Here the question is which of 11 crystals that contain selenium reaches a minimum direct gap of 0.979 eV, give or take 0.050 eV. The minimum direct gap is computed for one candidate at a time, with MS2 in GPAW. The crystal structures used here had been relaxed beforehand with PBEsol.

Each candidate is listed with its mean atomic mass, which is known beforehand.

| candidate | mean atomic mass (u) |
|---|---|
| NbCu3Se4 (P-43m) | 74.93 |
| MgZn2Se3 (I-4m2) | 65.33 |
| Y2TeSe2 (I-4m2) | 92.67 |
| ZnCdTeSe (R3m) | 96.09 |
| Zn2SeS (P3m1) | 60.45 |
| ZnSe (zinc blende) | 72.18 |
| MgZnSe2 (P3m1) | 61.91 |
| SiSe2 (P3_121) | 62.01 |
| Cd2SeS (P-4m2) | 83.96 |
| Zn2SeS (Cm) | 60.45 |
| RbAu3Se2 (P-3m1) | 139.05 |

The choice is guided by earlier results for crystals that contain selenium, in which a higher mean atomic mass mostly goes with a smaller minimum direct gap.

First, ZnSe is calculated, with a result of 1.731 eV.

The result is too high. Going to a higher mean atomic mass leads us to ZnCdTeSe (mean atomic mass 96.09 u), with a result of 0.206 eV.

We next take Cd2SeS, whose mean atomic mass of 83.96 u is closest to the linear estimate of 83.97 u from the last two results. It gives 1.129 eV.

From a straight line through the two most recent results, the target corresponds to a mean atomic mass of about 85.93 u. The closest remaining crystal is Y2TeSe2 (92.67 u), with a result of 0.947 eV.

With this result inside the tolerance, the search stops here, after four runs.